# Locating the thickness of a film with (11-20) faces that gives TaNbCN (R3m) a chosen work function

This brief seeks the thickness of a film with (11-20) faces that brings the work function of TaNbCN (R3m) to 3.861 eV within 0.004 eV, using PBE in the unnamed code. The choice of setting is confined to 4.7, 6.3, 7.9 and 9.5 Å.

The search starts at 4.7 Å, which gives 4.113 eV. Too high at the first, end-of-range setting. That leaves settings on one side only. The next, 7.9 Å, gives 3.862 eV. This is within the tolerance, so the search ends.